**The share of In replaced by Al at which GaIn3AsP3 (Cm) reaches a target lattice parameter b**

We searched for the share of In replaced by Al at which the lattice parameter b of GaIn3AsP3 (Cm) equals 7.2102 Å to within 0.0200 Å. All runs used PET-OMat-S as implemented in UPET. Calculations are available only at 0, 33.3, 50, 83.3 and 100 %.

We started at 50 % and obtained 7.0021 Å. The value was too low, but one run cannot show the direction. We therefore ran a second calculation at 33.3 % and obtained 7.0770 Å.

The last two runs define a straight line that meets the target at roughly 4 %. The nearest setting we could use was 0 %, and it gave 7.2215 Å. This lies within the tolerance of the target value. No further runs are needed.

A complete record of the runs, in the order in which they were made, is given in the table below.

| share replaced (%) | b (Å) |
|---|---|
| 50 | 7.0021 |
| 33.3 | 7.0770 |
| 0 | 7.2215 |